We want the mean nearest-neighbour distance of MgSiO3 (R3c) to come to 1.8143 Å, give or take 0.0020 Å, by changing the biaxial strain in the (0001) plane. Each run is a calculation with rigid-ion Morse in LAMMPS 22 Jul 2025. Only the following settings are available for runs: -2.4, -1.2, 0, +1.2 and +2.4 %.

The run at 0 % comes first and gives 1.8042 Å.

The value so far is too low. Since stretching a crystal usually moves its atoms apart, the next setting should be +1.2 %. The run at +1.2 % gives 1.8145 Å.

That is within the tolerance, and the search is complete.

If we interpolate between the runs, we find that 1.8143 Å itself would be reached near +1.18 %.